### Which of the crystals of two elements has the minimum direct gap we want?

Which of these 13 crystals of two elements has a minimum direct gap of 3.46 eV, within 0.20 eV? We calculate the minimum direct gap for one candidate at a time, using HSEsol in VASP. Before these calculations, the crystal structures had been relaxed with a different method, PBEsol.

Here is the mean atomic mass of each candidate, which is already known:

```
candidate    structure  mean atomic mass (u)
WO3          ReO3 type                  58.0
SiO2          P4_12_12                  20.0
SnC           wurtzite                  65.4
ZnSe       zinc blende                  72.2
SnO2            P3_221                  50.2
Ag2O             Pn-3m                  77.2
HfC        zinc blende                  95.3
HgS           wurtzite                 116.3
CdTe       zinc blende                 120.0
GeO2            P6_222                  34.9
SnO2             Fd-3m                  50.2
AgCl          wurtzite                  71.7
Na3P          P6_3/mmc                  25.0
```

Here is a helpful pattern from earlier results: among crystals of two elements, the minimum direct gap mostly falls as the mean atomic mass rises. So we let the mean atomic mass guide our choice.

For HgS, the first one we try, the minimum direct gap is 0.40 eV.

That is too low, so next we try a crystal with a lower mean atomic mass: SnC, whose mean atomic mass is 65.4 u. It gives 1.84 eV.

The value is below the target. We move to a lower mean atomic mass and pick GeO2, with 34.9 u, which gives 5.21 eV.

Since the result is too high, the next candidate should have a higher mean atomic mass. We take WO3 (58.0 u) and get 2.46 eV.

Too low. So we look for a lower mean atomic mass and choose SnO2 (P3_221), at 50.2 u. Its result is 3.32 eV.

So this is the crystal we were looking for, and the search stops here after five runs.